For GaInN2 (Cm), we look for the biaxial strain in the (010) plane at which the minimum direct gap equals 0.519 eV within 0.008 eV. Each run uses PBEsol in VASP. The setting must come from the list -2.25, -1.5, -0.75 and 0 %, as these are the only values at which a run is possible.

We begin at 0 % and obtain 0.424 eV. With the first run at the outermost setting and its value too low, all remaining settings lie on a single side. The calculation therefore continues with −1.5 %, which yields 0.556 eV. A straight line through the last two runs reaches the target at about −1.08 %. The nearest available setting is −0.75 %, and it gives 0.515 eV. This meets the target 0.519 eV within the tolerance and ends the search after three runs.